The aim is to find the share of O replaced by S at which MgZnCd2O4 (Amm2) has an effective hole mass of 0.531 mₑ, to within 0.007 mₑ. Calculations were carried out with PBE in the unnamed code. Results can be obtained at 0, 50, 75 and 100 %, but not at intermediate or further settings.

A first calculation at 50 % gives a value of 0.448 mₑ. This is below the target. Since a single run does not show which direction to take, a second run is made at 0 %, giving 0.403 mₑ. Since the last change was in the wrong direction, 75 % is tried instead and yields 0.510 mₑ. A linear estimate from the last two results places the target near 90 %, so the next run is made at 100 %, yielding 0.533 mₑ. As this lies within the tolerance around the target value, 0.531 mₑ, the search stops here after four runs.